For TiCrCN (Cm), we need the biaxial strain in the (001) plane at which its maximum atomic spin moment comes to 2.328 μB within 0.005 μB. We find it with SCAN runs in VASP 6.6.1. Before these calculations, the crystal structures were relaxed with PBEsol. Any run has to use one of 0, +1.2, +2.4 and +3.6 %.

A first run at 0 % returns 2.293 μB. Because the first run already sat at one end of the range and came out too low, the search can only move to one side. With +2.4 %, the result is 2.366 μB. A straight line through the last two runs reaches the target at about +1.2 %. The nearest available setting is +1.2 %, which gives 2.330 μB. This lies within the tolerance of the target, so the search ends after three runs.